The longitudinal speed of sound of MgAgSb (half-Heusler) is to be brought to 3.55 km/s, within 0.01 km/s, by varying the share of Ag replaced by Au. Each run is a PET-OMAD-S calculation in UPET. The accessible settings are limited to 0, 25, 50, 75 and 100 %.

A first run at 50 % yields 3.50 km/s.
This is too low, and one run does not show which way to go. A second run at 0 % gives 3.63 km/s.
By a straight line through the last two points, the target lies at about 31 %. 25 % is nearest and gives 3.55 km/s.
The result is close enough to 3.55 km/s, and the search is complete after three runs.